# Determination of the strain along [001] under uniaxial stress required for a given mean nearest-neighbour distance of Nb2O5 (C2/m)

We determine the strain along [001] under uniaxial stress for which the mean nearest-neighbour distance of Nb2O5 (C2/m) comes to 1.8569 Å, within 0.0006 Å, by a sequence of calculations with PBEsol in VASP. At settings other than -1.2, 0, +1.2 and +2.4 %, no runs could be done.

The first run, at 0 %, gives 1.8609 Å. The value lies above the target. To establish the direction of change, a further run is made at +2.4 %, which yields 1.8532 Å.

By a linear estimate based on the last two runs, the target lies at about +1.2 %. The next run is therefore at +1.2 %, with the result 1.8568 Å. With this value the tolerance is met, and the search is complete.